At which strain along [100] under uniaxial stress does the maximum zone-centre vibration frequency of MgVO2 (C2/m) reach 567.81 cm⁻¹, within 1.00 cm⁻¹? PBEsol calculations in VASP answer this. You can run the calculation at -1, 0, +1 and +2 %, but at no other setting.

At 0 %, the first result is 565.52 cm⁻¹.

The value falls short of the target. To find the direction, a second run is made at -1 %. It gives 571.24 cm⁻¹.

No setting reaches the target 567.81 cm⁻¹ within the tolerance. The target lies between the results for the neighbouring settings -1 % and 0 %, and the closer one is 0 % with 565.52 cm⁻¹. Linear interpolation puts the target at about -0.4 %.